Among 12 crystals that contain sulfur, I looked for one with an effective hole mass of 0.48 mₑ, give or take 0.03 mₑ. Each candidate was calculated separately with PBE+D3 in VASP.

Earlier calculations give the following minimum direct gap for the candidates:

| candidate | structure | minimum direct gap (eV) |
|---|---|---|
| Al2SeS | P-6m2 | 2.35 |
| CdS | P6_3mc | 1.13 |
| SiGeS4 | I-4 | 2.49 |
| ZnCd3S4 | P-43m | 1.30 |
| Be3CdSeS3 | R3m | 0.94 |
| Al4Te2SeS | P3m1 | 1.15 |
| Al4TeSeS2 | P3m1 | 1.22 |
| In4Se3S | P3m1 | 0.38 |
| Li2GePbS4 | I-4 | 1.74 |
| BiHS | P4/nmm | 1.45 |
| SrS | rock salt | 2.93 |
| LiSbS2 | R-3m | 0.97 |

For crystals that contain sulfur, earlier results suggest that those with a larger minimum direct gap mostly have a larger effective hole mass too. That helps narrow down which candidate to try.

1. I started with Al4Te2SeS, which gives 0.42 mₑ.
2. Too low. Moving to a larger minimum direct gap, the next candidate is ZnCd3S4 (1.30 eV), which gives 0.33 mₑ.
3. ZnCd3S4 went in the opposite direction to what the minimum direct gap suggested, so the minimum direct gap is only a rough guide. Since the result is below the target, I picked a crystal with a larger minimum direct gap, Li2GePbS4 with 1.74 eV, and got 0.97 mₑ.
4. A straight line through the last two results puts the target at a minimum direct gap of about 1.40 eV. Of the candidates left, BiHS is closest (1.45 eV), and it gives 0.49 mₑ.

It's within the tolerance, so this is the one. Total: four runs.